Question: which biaxial strain in the (0001) plane brings the mean nearest-neighbour distance of WMoN2 (P6_3/mmc) to 2.166 Å, within 0.001 Å? We use PBEsol calculations in Quantum ESPRESSO to find out. You can run the calculation at -1.6, -0.8, 0, +0.8 and +1.6 %, but at no other setting.

Run 1 is at -1.6 %. We get 2.144 Å.
The value so far is too low. Since stretching a crystal usually moves its atoms apart, we move to -0.8 %. It gives 2.150 Å.
We draw a straight line through the last two results. It meets the target at about +1.33 %. We run at +1.6 %, the closest setting we have, and get 2.168 Å.
Between -0.8 % and +1.6 % the target must be crossed. So the next run is at +0.8 %. This gives 2.162 Å.
The target 2.166 Å lies between the results for +0.8 % and +1.6 %. These two settings are neighbours. Neither result is within the tolerance. The closest is +1.6 %, with 2.168 Å. A straight line between the two results reaches the target at about +1.33 %.